## Target band gap for W2Mo2Te5Se2S (Cm): search over biaxial strain in the (100) plane

Using the unnamed code with rVV10, we vary the biaxial strain in the (100) plane for W2Mo2Te5Se2S (Cm) until its band gap comes to 0.71 eV, within 0.02 eV. Calculations can be done at -2.4, -1.2, 0, +1.2 and +2.4 % only, which sets the resolution of the answer.

A first run at 0 % yields 0.64 eV.
The result falls short of the target. To find the direction, we run at -2.4 % and obtain 0.74 eV.
The straight line through the last two results meets the target at roughly -1.7 %. Running at the nearest setting, -1.2 %, gives 0.70 eV.
With this, the target is met and the search is complete.

Table of runs to date, in the order performed:

| strain (%) | band gap (eV) |
|---|---|
| 0 | 0.64 |
| -2.4 | 0.74 |
| -1.2 | 0.70 |